### A crystal with a given shear modulus among crystals that contain bismuth

We search 13 crystals that contain bismuth for a shear modulus of 22.43 GPa, within 3.00 GPa. Each candidate is calculated in turn with PBE in the unnamed plane-wave code. The formation energy of each candidate is known from earlier calculations:

| candidate | formation energy (eV/atom) |
|---|---|
| La2Al3BiO9 (P-3m1) | -2.84 |
| Li6BiAs (P4/mmm) | -0.60 |
| LaAgBiSb (P4/nmm) | -0.69 |
| Al3In3Bi3AsP2 (Cm) | -0.11 |
| KHf2BiO6 (C2/m) | -2.52 |
| AlGaBi2O6 (R3) | -1.75 |
| Ca4NbBiS8 (C2/m) | -1.28 |
| K2TaBiO6 (P4/mmm) | -1.83 |
| CaLaBi2O6 (Fm-3m) | -1.59 |
| Al3BiO6 (R3) | -2.39 |
| Al6BiSb5 (P-4m2) | -0.13 |
| KBiO2 (R-3m) | -1.27 |
| RuBiO3 (R3c) | -0.89 |

For crystals that contain bismuth, a higher formation energy mostly goes with a lower shear modulus. The choice of candidate follows this.

CaLaBi2O6 is calculated first. The shear modulus is 40.27 GPa. To bring the value down, a crystal with a higher formation energy is chosen. This is KBiO2 (-1.27 eV/atom), which gives 36.89 GPa. This is too high. A crystal with a higher formation energy is next: RuBiO3, with -0.89 eV/atom. It gives 51.89 GPa. Contrary to the rule of thumb, the result for RuBiO3 moved away from the target. The formation energy is not the only factor here. We go on. To bring the value down, a crystal with a higher formation energy is chosen. This is Al3In3Bi3AsP2 (-0.11 eV/atom), which gives 23.59 GPa. This meets the target of 22.43 GPa. The search ends here.